The pressure that gives B3AsPN (Cm) a chosen lattice parameter a

At which pressure does the lattice parameter a of B3AsPN (Cm) reach 16.021 Å? A deviation of 0.010 Å is allowed. The runs use MACE-MPA-0 in MACE 0.3.16. The settings at which a calculation may be performed are restricted to 0, 2.5, 5 and 10 GPa.

The first result is 16.163 Å. It comes from the run at 0 GPa.

So far the result was too high. It is known that pressure usually shortens the lattice parameters. That pointed to 2.5 GPa as the next setting. The run gave 16.091 Å.

A linear estimate puts the target near 4.9 GPa. The nearest setting available is 5 GPa. There the result is 16.023 Å.

This result is within the tolerance. In total the search used three runs.